# Among crystals of space group P3m1, one crystal with the wanted elastic constant C12

The aim is to find, among 13 crystals of space group P3m1, one with an elastic constant C12 of 49 GPa within 3 GPa. Candidates are calculated one at a time with PET-MAD-S 1.6 in UPET. The table below lists the mean nearest-neighbour distance for each candidate, taken from earlier calculations.

| candidate | mean nearest-neighbour distance (Å) |
|---|---|
| In6AsP5 | 2.56 |
| Mg2Zn3HgTe6 | 2.70 |
| GaIn5Sb6 | 2.79 |
| Mg2Cu4Se3S3 | 2.33 |
| GaInBi2 | 2.80 |
| Cd3TeSeS | 2.63 |
| Ru2Mo2As3C | 2.40 |
| Al2BAsP2 | 2.19 |
| AuPd2SnSb | 2.71 |
| HfNbCN | 2.24 |
| MgCd3Se2S2 | 2.55 |
| Cd4TeS3 | 2.58 |
| Zn3Hg3Se2S4 | 2.44 |

Earlier results for crystals of space group P3m1 show that those with a larger mean nearest-neighbour distance mostly have a lower elastic constant C12. This guides the choice of candidates.

Starting with Ru2Mo2As3C, the result is 74 GPa. This is too high, so a crystal with a larger mean nearest-neighbour distance is taken next: In6AsP5, whose mean nearest-neighbour distance is 2.56 Å. It gives 44 GPa. A straight line through the last two results puts the target at a mean nearest-neighbour distance of about 2.53 Å. Of the candidates left, MgCd3Se2S2 comes nearest (2.55 Å), and it gives 45 GPa. Since the result is too low, Zn3Hg3Se2S4 is chosen next for its smaller mean nearest-neighbour distance of 2.44 Å. The result is 46 GPa. This crystal is the one sought, and the search ends here.